Target: a mean nearest-neighbour distance of 2.5425 Å ± 0.0040 Å for TaVSi2As2 (P4mm). The setting varied is share of As replaced by P, and each run is a SevenNet-0 calculation in SevenNet 0.13.0. The available settings are limited to 0, 25, 50, 75 and 100 %.

The search begins at 50 %, which yields 2.5219 Å.

The value is below the target. With only one point the direction is unclear, so 25 % is tried next, giving 2.5399 Å.

As this is close enough to the target of 2.5425 Å, no further runs were needed.